I ask which of 9 crystals that contain cadmium has a volume per atom of 18.40 Å³, within 0.60 Å³, and calculate the volume per atom one candidate at a time with LDA in SIESTA. I use the known mean atomic mass of the candidates, given below, to guide the search.

| candidate | mean atomic mass (u) |
|---|---|
| Cd3Pd3Sb2 (Pm) | 112.50 |
| ZnCdSe2 (R-3m) | 83.93 |
| MgZn2CdSn2O8 (C2/m) | 45.21 |
| AlCdS2F (P4/mmm) | 44.50 |
| Cd3BiAs (Cmme) | 124.23 |
| ZnCdHgTe3 (P3m1) | 126.86 |
| CdGeSe (P3m1) | 88.00 |
| CaCdCu2Sn4O8 (I4mm) | 55.15 |
| Mg2ZnCdO4 (Pm) | 36.30 |

Since earlier results for crystals that contain cadmium mostly pair a higher mean atomic mass with a larger volume per atom, I use the mean atomic mass to pick which candidate to try. For the first candidate, Mg2ZnCdO4, the calculation gives 12.57 Å³. Too low. A crystal with a higher mean atomic mass comes next, namely CaCdCu2Sn4O8 at 55.15 u, which gives 14.16 Å³. The last two results, joined by a straight line, place the target at a mean atomic mass of roughly 105.42 u. I take Cd3Pd3Sb2, whose mean atomic mass of 112.50 u is closest, and obtain 18.70 Å³. I therefore take this crystal as the one I was looking for, since its result meets the target within the tolerance. In total I made three runs.